### Among films that contain titanium, a crystal with the wanted density of states near the Fermi level

Which of these 13 films that contain titanium has a density of states near the Fermi level of 0.69 states/eV per atom, to within 0.03 states/eV per atom? We work through them one at a time with r2SCAN in VASP.

Before starting, it helps to have the mean nearest-neighbour distance of each candidate at hand. These values come from earlier calculations:

```
candidate,crystal structure,film,mean nearest-neighbour distance (Å)
TiCoSiGe(100),Pmn2_1,3.8 Å,2.34
TiNbN2(001),I4_1/amd,10.7 Å,2.11
TiTaAl2C4(010),C2/m,7.7 Å,2.09
TiNbSi3Ge(100),C2,6.3 Å,2.56
Ti5VN6(100),C2/m,12.6 Å,2.05
TiNi3(0001),P6_3/mmc,14.4 Å,2.46
TiIrSi2(010),Pmc2_1,13.9 Å,2.40
Ti5MoN6(100),C2/m,8.9 Å,2.05
HfTiSi2(010),P2_1/m,5.5 Å,2.48
HfTiN2(110),P4/mmm,6.6 Å,2.13
Ti2Cu(100),I4/mmm,5.8 Å,2.68
TiNbO4(100),Cmmm,13.2 Å,1.91
TiSe(11-20),–,"8 Å, Se at the surface",2.50
```

Earlier results for films that contain titanium show that those with a larger mean nearest-neighbour distance mostly have a higher density of states near the Fermi level. We use this to guide the choice among the candidates.

The first candidate is HfTiSi2(010). Its density of states near the Fermi level comes out as 0.41 states/eV per atom. That is too low, so next we take a crystal with a larger mean nearest-neighbour distance: Ti2Cu(100), whose mean nearest-neighbour distance is 2.68 Å. It gives 1.12 states/eV per atom. A straight line through the last two results puts the target at a mean nearest-neighbour distance of about 2.56 Å. Of the candidates left, TiNbSi3Ge(100) comes nearest (2.56 Å), and it gives 0.53 states/eV per atom. End of search, three runs in total. To reach 0.69 states/eV per atom, the crystal would need a mean nearest-neighbour distance between 2.56 Å and 2.68 Å, as both the results and the search rule indicate. None of the remaining untried candidates lies there. The closest value we obtained was 0.53 states/eV per atom, for TiNbSi3Ge(100).